The question is which of 13 crystals of three elements has a band gap of 1.95 eV, within 0.20 eV. The band gap is calculated with r2SCAN+D4 in VASP, one candidate at a time. All calculations start from geometries that had been relaxed with r2SCAN.

For all candidates, the mean atomic mass is known beforehand, as shown below.

| candidate | structure | mean atomic mass (u) |
|---|---|---|
| Ga2In3As5 | C2 | 85.85 |
| Al5GaN6 | P31m | 24.06 |
| In2Cu3Bi | Amm2 | 104.88 |
| Bi2TeO6 | Cmce | 71.28 |
| In2Cu3Ag | Amm2 | 88.02 |
| Cd3HgS4 | Cm | 83.26 |
| Si2N2O | Cmc2_1 | 20.04 |
| MgCdS2 | R3m | 50.21 |
| In3As2N | Imm2 | 84.72 |
| ZnCd5O6 | P-6m2 | 60.29 |
| Mg7HgTe8 | Pm | 86.97 |
| GaInO3 | P6_3/mmc | 46.51 |
| Hg5Te3Se2 | Cm | 154.37 |

For crystals of three elements, earlier calculations indicate that the band gap is mostly smaller where the mean atomic mass is higher. The search made use of this. The initial candidate, Cd3HgS4, has a calculated band gap of 1.06 eV. As the value is below the target, Bi2TeO6 is chosen next for its lower mean atomic mass of 71.28 u, and it gives 2.01 eV. Its result meets the target of 1.95 eV within the tolerance, which identifies it as the crystal sought.